Search among crystals that contain zinc for a specified band gap

Among 10 crystals that contain zinc, one is sought whose band gap equals 2.02 eV to within 0.10 eV. Calculations with PBEsol+D3 in SIESTA are made for a single candidate at a time. The crystal structures were relaxed beforehand with PBEsol, a different method from the one used for the values here.

The candidates, with their previously known mean atomic masses, are these:

```
candidate,structure,mean atomic mass (u)
Zn7Se2S5,I-4m2,55.42
MgZnSiO4,I2_12_12_1,25.97
MgZn2Cd3Te6,P3m1,104.82
ZnCd2SeS2,I-4m2,72.22
Zn3HgTe2S2,P3m1,89.51
Zn6Cd2SeS7,P3m1,57.53
MgZn4S5,I-4,44.61
MgZnSi2N4,P2_1,25.24
MgZnTe2,R3m,86.22
MgZnHgTe3,Pm,112.18
```

Among crystals that contain zinc, a higher mean atomic mass has mostly gone with a smaller band gap in earlier results. This trend is used to choose which candidate to try.

A first calculation, for MgZnSi2N4, returns 3.79 eV. The result lies above the target. The next choice, ZnCd2SeS2, has a higher mean atomic mass of 72.22 u and gives 1.15 eV. A straight line through the two most recent results gives an estimated mean atomic mass of 56.74 u for the target. Zn6Cd2SeS7, whose mean atomic mass of 57.53 u is the nearest available, gives 1.42 eV. This is too low, so a crystal with a lower mean atomic mass comes next: MgZn4S5, whose mean atomic mass is 44.61 u. It gives 2.56 eV. Linear estimate from the last two results: mean atomic mass about 50.73 u. Closest remaining candidate: Zn7Se2S5, at 55.42 u. Result: 2.00 eV. With this the search is complete after five runs: this is the crystal required.